This search asks which thickness of a film with (010) faces gives Zn3HgS4 (Cm) a mean nearest-neighbour distance of 2.2973 Å, to within 0.0020 Å. Each step is a PBE calculation in VASP. Each candidate setting must come from this list: 3.9, 5.9, 7.9 and 9.8 Å.

We start at 7.9 Å and obtain 2.3268 Å. Too high. To find the direction, we add a run at 5.9 Å and obtain 2.3260 Å. That step helped but fell short, and the next run goes further, to 3.9 Å, yielding 2.2969 Å. This one is within the tolerance, and the search finishes.